## A target ionisation energy among films with (010) faces

The aim is to find, among 8 films with (010) faces, one with an ionisation energy of 5.3 eV, within a tolerance of 0.1 eV. The calculations use PBEsol in VASP 6.6.1 and are done one candidate at a time.

The mean nearest-neighbour distance of each candidate is known from earlier calculations and is listed below.

```
candidate       crystal structure                     film  mean nearest-neighbour distance (Å)
AlGaInP3(010)                  Cm                    3.9 Å                                 2.33
In2O3(010)                   Pbcn                   11.1 Å                                 2.12
ZnGeN2(010)                Pna2_1                   16.0 Å                                 1.88
PbCO3(010)                      –    8 Å, O at the surface                                 1.52
BaSn2PbS4(010)               C2/m                    4.2 Å                                 2.64
Al2GaN3(010)                    –  14 Å, Al at the surface                                 1.87
Ag3SnP7(010)               P2_1/m                   11.0 Å                                 2.27
Li2TaNbO6(010)               Amm2                   13.1 Å                                 1.89
```

We rely on a trend seen in earlier results for films with (010) faces. Those with a larger mean nearest-neighbour distance mostly have a lower ionisation energy.

The first candidate is In2O3(010), whose ionisation energy comes out at 6.5 eV. The result lies above the target, so the search moves to a larger mean nearest-neighbour distance. BaSn2PbS4(010), at 2.64 Å, gives 4.4 eV. From a linear estimate based on the last two results, the target should lie at a mean nearest-neighbour distance of roughly 2.42 Å. We take AlGaInP3(010), whose mean nearest-neighbour distance of 2.33 Å is nearest, and get 5.7 eV. The search ends here without a match. Judging by the results so far and the rule that guided the search, the crystal we are looking for should have a mean nearest-neighbour distance between 2.33 Å and 2.64 Å, but none of the candidates not yet computed falls in that range. The closest result came from AlGaInP3(010), at 5.7 eV.